How the biaxial strain in the (001) plane sets the in-plane stress of GeO2 (rutile)

This section asks which biaxial strain in the (001) plane gives GeO2 (rutile) an in-plane stress of 1.7 GPa, within 0.4 GPa. Each run is a PBEsol calculation in VASP. The calculations are limited to a fixed set of settings, namely -1, -0.5, +0.5 and +1 %.

The first run, at −1 %, gives −3.8 GPa. So far the value is too low. Since more stretching needs more tensile stress, the next run moves to the side that this points to, with +0.5 %, and gives 1.8 GPa. The result falls within the tolerance, which completes the search in two runs.